Finding the biaxial strain in the (0001) plane that gives Si7SnC8 (P3m1) the wanted volume per atom

For Si7SnC8 (P3m1), we search for the biaxial strain in the (0001) plane that gives a volume per atom of 10.904 Å³, within 0.030 Å³. Each run uses r2SCAN in GPAW. Only -1.6, -0.8, 0, +0.8 and +1.6 % are available as settings for the runs.

The first run, at 0 %, gives 11.049 Å³. With the value too high, we turn to -0.8 %, because stretching a crystal usually gives it more volume. This run gives 10.891 Å³. With this result inside the tolerance, the search is complete.